We want to know at which pressure the volume per atom of SiO2 (I-42d) reaches 11.726 Å³, within 0.200 Å³. We answer this with PBEsol calculations in VASP. Runs are available at 0, 2, 4 and 8 GPa and at no other settings.

We begin at 4 GPa and obtain 13.084 Å³. The value obtained so far is too high. Since pressure lowers the volume per atom, the next run uses 8 GPa, which gives 11.697 Å³. The run at 8 GPa gives 11.697 Å³, which meets the target of 11.726 Å³. The search took two runs.